## Finding the biaxial strain in the (0001) plane that gives Hf2SnTeS5 (P3m1) a desired mean nearest-neighbour distance

We next determine the biaxial strain in the (0001) plane that gives Hf2SnTeS5 (P3m1) a mean nearest-neighbour distance of 2.621 Å, within 0.002 Å, through a series of rev-vdW-DF2 calculations in VASP 6.6.1. Runs are available at 0, +1.5, +3 and +4.5 % and at no other settings.

Beginning at +1.5 %, we find 2.608 Å. The value so far is too low. Since stretching a crystal usually moves its atoms apart, the next run moved to +4.5 %, which gave 2.634 Å. Following a straight line through the two most recent runs, we expect the target around +3.0 %. At +3 %, the nearest available setting, we obtain 2.621 Å. This meets the target of 2.621 Å within the tolerance, which concludes the search.